The question was at which biaxial strain in the (001) plane the strain normal to the plane of Ga2In4Sb3P3 (Cm) reached −0.7 %, within 0.1 %. We answered it with PBEsol calculations in VASP 6.6.1. The answer had to come from runs at -1.6, -0.8, +0.8 and +1.6 %. Those were the only settings allowed.

We started at +1.6 %. The result was −1.4 %. The current value was too low. The next step followed from the fact that a crystal that is stretched in a plane usually gets thinner across it. We chose −0.8 %. It gave 0.7 %. A linear estimate put the target at about +0.80 %. The next run used +0.8 %, the nearest setting. Result: −0.7 %. That met the tolerance. The search was over after three runs.